# Screening crystals that contain aluminium for a target formation energy

We search 11 crystals that contain aluminium for one with a formation energy of -0.4017 eV/atom. A deviation of up to 0.0300 eV/atom is accepted. Each candidate is calculated in turn with PET-OMAD-S+D3(BJ) in UPET 0.3.1.

We already have the mean nearest-neighbour distance of each candidate from earlier calculations. The values are as follows.

\begin{tabular}{lrr}
\hline
candidate & structure & mean nearest-neighbour distance (Å) \\
\hline
Al5GaAs2P4 & Cm & 2.3593 \\
AlGa3SbAs3 & Amm2 & 2.4497 \\
Al2In4B2Sb3As5 & Pm & 2.3488 \\
Al4In3As4P3 & R3m & 2.4572 \\
Al2Ga4P5N & C2 & 2.1719 \\
AlGa5N6 & Cm & 1.9171 \\
AlIn4Sb3P2 & R3m & 2.6179 \\
AlGaInSb3 & Imm2 & 2.6562 \\
Al2GaSb2As & I-4m2 & 2.5395 \\
Mg2AlAgS4 & I-42m & 2.3184 \\
Al2InSb2As & I-4m2 & 2.5802 \\
\hline
\end{tabular}

Among crystals that contain aluminium, a larger mean nearest-neighbour distance mostly goes with a higher formation energy. Earlier results show this. We use it to choose the next candidate.

We start with Mg2AlAgS4. The calculation gives -1.1553 eV/atom.

The result is too low. The search moves to a larger mean nearest-neighbour distance. The next candidate is AlGaInSb3, at 2.6562 Å. It yields -0.0192 eV/atom.

By a straight line through the last two results, the target lies near a mean nearest-neighbour distance of 2.5425 Å. We take Al2GaSb2As, whose mean nearest-neighbour distance of 2.5395 Å is closest among those left. It gives -0.1282 eV/atom.

The value is too high. We therefore choose a crystal with a smaller mean nearest-neighbour distance. That crystal is Al5GaAs2P4, with 2.3593 Å. It gives -0.4326 eV/atom.

The value is too low. We therefore choose a crystal with a larger mean nearest-neighbour distance. That crystal is AlGa3SbAs3, with 2.4497 Å. It gives -0.2176 eV/atom.

The guiding rule and the results so far point to a mean nearest-neighbour distance between 2.3593 Å and 2.4497 Å. Among the untried candidates, none falls in this interval. The search therefore ends here. Of all the results, Al5GaAs2P4's value of -0.4326 eV/atom came closest.